For Sr3Ir2O7 (Ccce), the strain along [100] under uniaxial stress is varied until the uniaxial stress reaches -2.165 GPa, within 0.200 GPa. Each value comes from SevenNet-l3i5 in SevenNet. Runs are restricted to -2, -1, +1 and +2 %, and no other settings can be requested.

The search begins at -1 %, with a result of -1.051 GPa.

The current result is too high, and more stretching needs more tensile stress. The search therefore moves to -2 % and obtains -2.123 GPa.

This matches the target of -2.165 GPa within tolerance. The search stops after two runs.